# Screening films with (10-10) faces for a target surface energy

Among 12 films with (10-10) faces, one with a surface energy of 2.4 J/m², within 0.1 J/m², is sought. The surface energy is obtained with SevenNet-l3i5 in SevenNet, one candidate per run. The table lists the mean nearest-neighbour distance of each candidate, taken from earlier calculations.

| candidate | crystal structure | film | mean nearest-neighbour distance (Å) |
|---|---|---|---|
| LiC6(10-10) | P6/mmm | 11.2 Å | 1.5194 |
| InAs(10-10) | wurtzite | 3.7 Å | 2.6976 |
| CsTlI2(10-10) | P-3m1 | 13.5 Å | 3.5452 |
| Al(10-10) | hcp | 9.8 Å | 2.7961 |
| AlInAs2(10-10) | P-3m1 | 13.3 Å | 2.6357 |
| Hf2TaC3(10-10) | P-3m1 | 8.3 Å | 2.1652 |
| NiCu(10-10) | R-3m | 3.6 Å | 2.3906 |
| CdTe(10-10) | P3_221 | 5.3 Å | 2.8636 |
| CoNi(10-10) | R-3m | 4.2 Å | 2.3458 |
| Co(10-10) | hcp | 8.6 Å | 2.4304 |
| YAl2N3(10-10) | P-3m1 | 5.4 Å | 1.8700 |
| Mg3Cd3Te2SeS3(10-10) | P31m | 6.5 Å | 2.5169 |

The candidates are films with (10-10) faces. For such films with (10-10) faces, earlier results link a larger mean nearest-neighbour distance with a lower surface energy in most cases. The choice relies on this link.

Starting with Al(10-10), the result is 0.7 J/m².

To bring the value up, Hf2TaC3(10-10) is calculated next, with a smaller mean nearest-neighbour distance of 2.1652 Å. It yields 3.4 J/m².

Joining the two most recent results by a straight line indicates a mean nearest-neighbour distance of about 2.3989 Å. Among those left, NiCu(10-10) (2.3906 Å) lies nearest and gives 1.8 J/m².

Fitting a straight line to the last two points gives a target mean nearest-neighbour distance near 2.3061 Å. CoNi(10-10), with 2.3458 Å, is the nearest candidate left and gives 2.3 J/m².

This is within the tolerance. The search ends after four runs with this crystal.